## Using pressure to adjust the lattice parameter a of TiSnO3 (Amm2)

The question is this. At which pressure does the lattice parameter a of TiSnO3 (Amm2) reach 3.797 Å, within 0.002 Å? We answer it with calculations using PBEsol in GPAW 26.7.0. The choice is restricted. Runs are possible at 0, 2.5, 5 and 10 GPa, and not at values in between.

A first calculation at 0 GPa gives 3.836 Å. Here the result is too high. Since pressure usually shortens the lattice parameters, we can tell where to look rather than guess. The next run uses 5 GPa, and it yields 3.821 Å.

We moved in the right direction, but not far enough. So we continue to 10 GPa, which gives 3.798 Å. The result lies within the tolerance, so no further runs are needed.